At which thickness of a film with (100) faces does the mean nearest-neighbour distance of Mg3Zn2O5 (C2/m) reach 2.01 Å, within 0.01 Å? This is determined by calculations with rigid-ion Morse in LAMMPS. Runs are possible only at the following settings: 4.4, 8.7, 13.1 and 17.5 Å.

At 4.4 Å, 1.91 Å is obtained. 8.7 Å was chosen next, because the first run, made at one end of the range, had given a value that was too low and left settings on only one side. It gave 1.98 Å. Further in the same direction, at 13.1 Å, a value of 2.01 Å is found. The value is within the tolerance, and the search was stopped here, after three runs.